Searching crystals of space group Immm that contain oxygen for a target band gap

This record asks which of 11 crystals of space group Immm that contain oxygen has a band gap of 2.4 eV, to within 0.1 eV. The band gap is calculated for one candidate at a time with r2SCAN in GPAW. For each candidate, the volume per atom is already known from earlier calculations and is given here.

<table>
<tr><th>candidate</th><th>volume per atom (Å³)</th></tr>
<tr><td>ZrHf2O6</td><td>10.83</td></tr>
<tr><td>Hf3SiO8</td><td>11.35</td></tr>
<tr><td>Si3PbO8</td><td>9.33</td></tr>
<tr><td>CuBiO2</td><td>16.51</td></tr>
<tr><td>TiSi2GeO8</td><td>8.88</td></tr>
<tr><td>Nb3RuO8</td><td>11.46</td></tr>
<tr><td>Sr2PbO3</td><td>17.46</td></tr>
<tr><td>SiPb3O8</td><td>12.34</td></tr>
<tr><td>Sr2CuO3</td><td>14.56</td></tr>
<tr><td>CsO</td><td>26.40</td></tr>
<tr><td>Zr2HfSiO8</td><td>11.44</td></tr>
</table>

For crystals of space group Immm that contain oxygen, earlier results link a larger volume per atom to a smaller band gap in most cases, so candidates were chosen with this in mind.

1. Starting with Hf3SiO8, the calculated band gap is 3.3 eV.
2. The value is above the target, so Sr2CuO3 is chosen for its larger volume per atom of 14.56 Å³. Its result is 0.0 eV.
3. On a linear estimate the target corresponds to a volume per atom of about 12.23 Å³. Among those left, SiPb3O8 lies closest with 12.34 Å³. Its result is 0.0 eV.
4. To bring the value up, a candidate with a smaller volume per atom is needed. Zr2HfSiO8, whose volume per atom is 11.44 Å³, gives 3.1 eV.
5. As the result exceeds the target, the next candidate has a larger volume per atom. Nb3RuO8 (11.46 Å³) yields 0.0 eV.

The search ended without a match. On the results gathered and the rule that guided the search, the wanted crystal should have a volume per atom between 11.44 Å³ and 11.46 Å³, but none of the untried candidates falls in that range. The closest result was that of Zr2HfSiO8, at 3.1 eV.